Sought: a crystal among 13 silicon vacancies in crystals that contain germanium with a defect formation energy of 2.8 eV, to within 0.4 eV. Calculations use PBEsol in VASP, one candidate after another.

The following values of outward shift of the neighbours for the candidates come from earlier calculations.

| candidate | crystal structure | defect | mean outward shift of neighbours (Å) |
|---|---|---|---|
| Ge2SiN4 | Cc | Si vacancy, cell of 27 atoms | 0.1 |
| Si3Ge3N8 | C2 | Si vacancy (site 1 of 2), cell of 27 atoms | 0.1 |
| SiGe5Sn2 | R3m | Si vacancy, cell of 31 atoms | -0.3 |
| Si6GeC3 | Cm | Si vacancy (site 5 of 6), cell of 29 atoms | 0.0 |
| Si11Ge | Pmm2 | Si vacancy (site 5 of 7), cell of 23 atoms | -0.2 |
| Zn2SiGeN4 | Pc | Si vacancy, cell of 31 atoms | 0.2 |
| Si3Ge2C5 | R3m | Si vacancy (site 1 of 3), cell of 39 atoms | 0.2 |
| Si8GeSn3 | P31m | Si vacancy (next to 1 Ge and 3 Sn), cell of 35 atoms | -0.4 |
| Si5Ge | I-4m2 | Si vacancy (site 1 of 3), cell of 29 atoms | -0.3 |
| W3MoSi7Ge | Pm | Si vacancy (site 2 of 7), cell of 23 atoms | 0.0 |
| Si4Ge3C | R3m | Si vacancy (site 3 of 4), cell of 31 atoms | 0.2 |
| Si7Ge | R3 | Si vacancy (site 1 of 3), cell of 31 atoms | -0.4 |
| Si3GeSnC3 | P3m1 | Si vacancy (next to 4 C), cell of 31 atoms | 0.2 |

Among silicon vacancies in crystals that contain germanium, a larger outward shift of the neighbours mostly goes with a higher defect formation energy, according to earlier results. The choice of candidate follows this.

1. First up is the Si vacancy in Si7Ge, with a result of 1.5 eV.
2. That is too low, so a crystal with a larger outward shift of the neighbours comes next: the Si vacancy in SiGe5Sn2, with -0.3 Å. It gives 1.3 eV.
3. The Si vacancy in SiGe5Sn2 goes the wrong way, which shows that outward shift of the neighbours is not all that matters. The search continues from here. Since the value is too low, the Si vacancy in Si11Ge follows, with its larger outward shift of the neighbours of -0.2 Å. The result is 3.1 eV.

The Si vacancy in Si11Ge gives 3.1 eV, close enough to 2.8 eV, after three runs in all.